# Selecting a crystal with a prescribed maximum zone-centre phonon frequency without LO shift from crystals of space group Pmm2

This section searches 13 crystals of space group Pmm2 for a maximum zone-centre phonon frequency without LO shift of 243 cm⁻¹, with a tolerance of 3 cm⁻¹. Each candidate is calculated in turn with EAM using LAMMPS 22 Jul 2025.

The volume per atom of the candidates, as obtained in earlier calculations, is summarised in the following table.

| candidate | volume per atom (Å³) |
|---|---|
| FeCo2Ni | 11.154 |
| FeCo2Pt | 11.601 |
| Fe2Ni3PdPt2 | 12.341 |
| Fe2CoNi4Pt | 11.353 |
| Co3Ni3Cu2 | 11.201 |
| Fe5Ni4AgPt2 | 12.210 |
| Fe3Pd5 | 13.627 |
| Fe3Co2Ni7 | 11.135 |
| FeCo7 | 11.155 |
| NiCu2Pt | 11.766 |
| Ni2PdPt | 12.735 |
| Cu4AuPd3 | 13.731 |
| FeCo2Pd | 12.228 |

Among crystals of space group Pmm2, a larger volume per atom mostly goes with a smaller value of maximum zone-centre phonon frequency without LO shift, according to earlier results. The search makes use of this.

For FeCo7, the first candidate, the calculation gives 317 cm⁻¹.

This result is too high, so the next candidate has a larger volume per atom: Fe3Pd5, with 13.627 Å³. It gives 244 cm⁻¹.

This is the crystal that was looked for, and the search ends.